Which of 10 crystals that contain zinc has a minimum direct gap of 2.805 eV, to within 0.090 eV? We calculate the minimum direct gap with mBJ in VASP, one candidate at a time. We take the structures as relaxed with PBE, a separate method from the one behind the tabulated values. The candidates and their known mean atomic masses are as follows.

| candidate | mean atomic mass (u) |
|---|---|
| ZnAgP2HO7 (P-1) | 29.0 |
| V2Zn2O7 (C2/m) | 31.3 |
| Zn5Te3Se2 (R3m) | 86.8 |
| CaZn3S4 (Amm2) | 45.6 |
| Zn2HgO3 (Cm) | 63.2 |
| MgTi2ZnO6 (R3) | 28.1 |
| ZnCdO2 (Pmc2_1) | 52.4 |
| MgZn5O6 (P3m1) | 37.3 |
| Mg2Zn3O5 (R3m) | 32.5 |
| MgZn7O8 (P3m1) | 38.1 |

Among crystals that contain zinc, a higher mean atomic mass has mostly gone together with a smaller minimum direct gap in earlier results, and we use this to choose.

We calculate MgZn7O8 first and obtain 2.687 eV. That is too low, so next we take a crystal with a lower mean atomic mass: MgZn5O6, whose mean atomic mass is 37.3 u. It gives 2.782 eV. This is the crystal we were looking for, and the search ends here.